# A chosen minimum direct gap sought among crystals of space group R-3m that contain oxygen

A crystal with a minimum direct gap of 0.408 eV, within 0.090 eV, was sought among 9 crystals of space group R-3m that contain oxygen. The minimum direct gap was calculated for one candidate after another with PBE+D3(BJ) in VASP.

The mean atomic mass is already known for every candidate and is listed below:

\begin{tabular}{lr}
\hline
candidate & mean atomic mass (u) \\
\hline
Mg3ZnO4 & 25 \\
InAgO2 & 64 \\
Ta2Mo2O11 & 49 \\
Nb2Mo2O11 & 37 \\
Bi2SeO2 & 106 \\
Bi2SO2 & 96 \\
Tl2O & 142 \\
V2Mo2O11 & 31 \\
MgZnO2 & 30 \\
\hline
\end{tabular}

Among crystals of space group R-3m that contain oxygen, earlier results indicate that the minimum direct gap is mostly smaller where the mean atomic mass is higher. This served as a guide in the search.

The first candidate taken was V2Mo2O11, and its minimum direct gap came out as 0.729 eV.

The result exceeded the target, and Ta2Mo2O11, whose mean atomic mass was 49 u, was chosen for its higher mean atomic mass. It gave 2.642 eV.

Against the rule of thumb, Ta2Mo2O11 took the result further from the target. Evidently the mean atomic mass is not the only thing that matters, and the search went on. To bring the result down, Tl2O was taken next, as its mean atomic mass of 142 u is higher. It gave 0.453 eV.

This agrees with the target of 0.408 eV within the tolerance, and the search was concluded with this crystal. In total, three runs were made.